Using r2SCAN+rVV10 in the unnamed plane-wave code, we search for the thickness of a film with (001) faces at which the electron affinity of CdO (rock salt) equals 4.81 eV, give or take 0.01 eV. Calculations are available only at 4.7, 9.4, 14.1 and 18.8 Å, so the answer has to be one of these settings.

The search opens with a run at 14.1 Å, which gives 4.78 eV.

The result lies below the target, and the direction is not yet known, so we add a run at 4.7 Å. It gives 4.60 eV.

This went the wrong way, and the next run is therefore at 18.8 Å, on the opposite side, giving 4.81 eV.

Since this is within the tolerance of the target value, the search is complete after three runs.

Here, in the order they were made, are all the runs discussed above.

```json
[
  {"thickness (Å)": 14.1, "electron affinity (eV)": 4.78},
  {"thickness (Å)": 4.7, "electron affinity (eV)": 4.60},
  {"thickness (Å)": 18.8, "electron affinity (eV)": 4.81}
]
```